Searching crystals of three elements for a specified maximum zone-centre phonon frequency without LO shift

The task is to find which of 10 crystals of three elements has a maximum zone-centre phonon frequency without LO shift of 450.35 cm⁻¹, within 9.00 cm⁻¹. The maximum zone-centre phonon frequency without LO shift is calculated for one candidate at a time with MACE-MPA-0 in MACE.

The mean nearest-neighbour distance of each candidate is known from earlier calculations and is listed below.

```
candidate,structure,mean nearest-neighbour distance (Å)
CaZn10Cd,P6/mmm,2.6994
Fe2CoNi2,I4/mmm,2.4424
Al4NiRu,R-3m,2.4849
Al8Cu3Ru,C2,2.5154
Ti7PdSi8,Pm,2.4611
NbRu3O8,R-3,2.0194
CsInS2,I4/mcm,2.7864
In2TeC,R3m,2.3695
Zr2HfSe6,I4/mmm,2.8428
HfMoN2,Pmmn,2.1811
```

Earlier results for crystals of three elements show that those with a larger mean nearest-neighbour distance mostly have a lower maximum zone-centre phonon frequency without LO shift. This guides the choice of candidates.

Starting with CaZn10Cd, the calculated maximum zone-centre phonon frequency without LO shift is 224.81 cm⁻¹.

With the value too low, the next choice is HfMoN2, whose mean nearest-neighbour distance of 2.1811 Å is smaller. The calculation gives 458.38 cm⁻¹.

The calculation for HfMoN2 yields 458.38 cm⁻¹ and thereby meets the target, after two runs.